Crystals that contain gallium: selection by elastic constant C11

Among 8 crystals that contain gallium, one is sought whose elastic constant C11 equals 269 GPa within 7 GPa. Each candidate is calculated in turn with MACE-MPA-0 in MACE 0.3.16. Earlier calculations give the formation energy of each candidate, as listed in the following table.

```
candidate           formation energy (eV/atom)
GaAlP2 (P3m1)                            −0.53
Ga6AgPd (P4/mmm)                         −0.13
YSc2GaN4 (R-3m)                          −1.36
GaFe3 (Cu3Au type)                       −0.09
GaAsO3 (R3m)                             −1.61
AlGa4InAs6 (P3m1)                        −0.34
Y2ScGaO6 (R3)                            −3.18
ScGa3O6 (P-3m1)                          −2.38
```

In earlier results for crystals that contain gallium, those with a higher formation energy mostly had a lower elastic constant C11. The search relies on this trend when choosing candidates.

Starting with GaAsO3, the search obtains an elastic constant C11 of 191 GPa. This is too low, so the next candidate should have a lower formation energy: ScGa3O6, with −2.38 eV/atom. It gives 275 GPa. This is close enough to the target of 269 GPa, and the search among the crystals ends here.